I looked for the pressure at which TaVO5 (Pm) has a volume per atom of 11.524 Å³, allowing 0.040 Å³ either way, using PBEsol in VASP. Only the settings 0, 1.5, 3, 4.5 and 6 GPa can be run, and no values in between.

The first run, at 0 GPa, gave 12.333 Å³. With the result too high, I relied on the fact that pressure lowers the volume per atom. That points towards 1.5 GPa, which gave 12.129 Å³. On a straight line through the two latest runs, the target falls at about 5.9 GPa. The run at 6 GPa, the closest available, gave 11.528 Å³. With this result the target is met within the tolerance, after three runs.